**Determination of the biaxial strain in the (0001) plane that gave NbMoTeSe3 (P3m1) the wanted in-plane stress**

For NbMoTeSe3 (P3m1), the biaxial strain in the (0001) plane was sought at which the in-plane stress equalled −2.45 GPa to within 0.30 GPa. All runs used PBE+D3(BJ) in VASP. No runs could be made outside the settings -1.6, -0.8, +0.8 and +1.6 %.

The starting point was +1.6 %. The result was 2.72 GPa. It was known that more stretching needs more tensile stress. As the current value was too high, the search moved to +0.8 %, which gave 1.38 GPa.

The last two runs, joined by a straight line, indicated about −1.49 %. At −1.6 %, the closest available, the result was −2.65 GPa. This satisfied the target value, −2.45 GPa, within the tolerance. The search was stopped after three runs.

All runs from the steps above were collected in the table below, earliest first.

```
strain (%)  in-plane stress (GPa)
1.6                          2.72
0.8                          1.38
−1.6                        −2.65
```